Among 14 crystals that contain scandium, we look for a minimum direct gap of 2.27 eV within 0.10 eV, computing each candidate with rSCAN in VASP.

The table below lists the mean nearest-neighbour distance of each candidate from earlier calculations.

```
candidate  structure  mean nearest-neighbour distance (Å)
YSc2InN4        Pmm2                               2.2747
ScHO2           Pnma                               1.4436
ScNbO4         P-4m2                               2.0072
ScN         P6_3/mmc                               2.1455
ScAl2InN4       P2/m                               2.1092
ScIn2N3         P3m1                               2.1302
ScTa2AlO8         P2                               1.9262
ScInO3          C2/m                               2.0526
YSc2N3         P-3m1                               2.3028
ScNbO4          P2/c                               1.9595
Ba2ScTaO6     P4/mmm                               2.1696
ScAlN2        P4/mmm                               2.1523
ScIn3N4        P-43m                               2.1262
Mg2ScSe3F      P-6m2                               2.5586
```

Among crystals that contain scandium, a larger mean nearest-neighbour distance has mostly gone together with a smaller minimum direct gap in earlier results, and the search makes use of this.

Candidate one is ScNbO4 (P-4m2), which yields 2.56 eV. This is too high, so we take a crystal with a larger mean nearest-neighbour distance next: ScInO3, whose mean nearest-neighbour distance is 2.0526 Å. It gives 3.61 eV. The rule of thumb fails for ScInO3, so more than the mean nearest-neighbour distance matters here. We go on with the search. To lower the result, we pick YSc2InN4, whose mean nearest-neighbour distance is larger at 2.2747 Å. The calculation gives 1.15 eV. A straight line through the last two results puts the target at a mean nearest-neighbour distance of about 2.1736 Å. Among the remaining candidates Ba2ScTaO6 comes nearest (2.1696 Å), and it gives 1.62 eV. Too low. Next comes ScAl2InN4, with a smaller mean nearest-neighbour distance of 2.1092 Å. We obtain 2.32 eV. The result lies within the tolerance. We take this crystal as the answer and end the search.